The aim is to identify, among 13 crystals of space group R-3m, one with a band gap of 3.022 eV within 0.200 eV. The candidates are calculated one after the other with HSE03 in the unnamed plane-wave code. The geometries had been obtained in advance by relaxation with PBEsol.

The table below lists the known mean atomic mass of each candidate.

| candidate | mean atomic mass (u) |
|---|---|
| Sc2InBN4 | 33.95 |
| Pb2SeS | 131.36 |
| Sn2SeS3 | 68.76 |
| LiRhO2 | 35.46 |
| ScInN2 | 46.95 |
| NiO | 37.35 |
| MgNiO2 | 28.75 |
| MgGeN2 | 31.24 |
| ScTlSe2 | 101.82 |
| Hg6As3P | 145.93 |
| CuSbSe2 | 85.81 |
| NaBiS2 | 74.02 |
| Mg3ZnO4 | 25.29 |

Earlier results for crystals of space group R-3m show that those with a higher mean atomic mass mostly have a smaller band gap. This is used to guide the choice of candidates.

The first candidate is NiO, for which a band gap of 4.371 eV is obtained. A crystal with a higher mean atomic mass is needed because the last value is too high. The choice falls on Sn2SeS3 (mean atomic mass 68.76 u), which gives 1.292 eV. A linear estimate from the last two results puts the target at a mean atomic mass of about 51.11 u. The closest remaining candidate is ScInN2 (46.95 u), for which 2.902 eV is obtained. Since this value lies within the tolerance, the crystal is identified as the one that was sought, three runs having been made in all.